For TiSiC2 (P3m1), which biaxial strain in the (0001) plane gives a minimum direct gap of 1.000 eV, to within 0.030 eV? Calculations with PBE, run in SIESTA, will tell us. The runs are restricted to -2, -1, 0, +1 and +2 %, and no other settings can be used.

A first run at 0 % yields 1.115 eV.

This is too high. With only one run it is not clear which way to go, so a second run is made at +2 %. It gives 1.165 eV.

That moved the value away from the target. We therefore try the other side, at −2 %, and obtain 0.936 eV.

A linear estimate from the last two runs puts the target at about −0.9 %. The nearest setting we can use is −1 %, giving 1.087 eV.

The target of 1.000 eV lies between the results for −2 % and −1 %, which are neighbouring settings, but neither result falls within the tolerance. The closer of the two is −2 %, with 0.936 eV. A straight line between the two results would reach the target at about −1.6 %.

The following table gathers the runs described above, listed in the order they were done.

| strain (%) | minimum direct gap (eV) |
|---|---|
| 0 | 1.115 |
| 2 | 1.165 |
| −2 | 0.936 |
| −1 | 1.087 |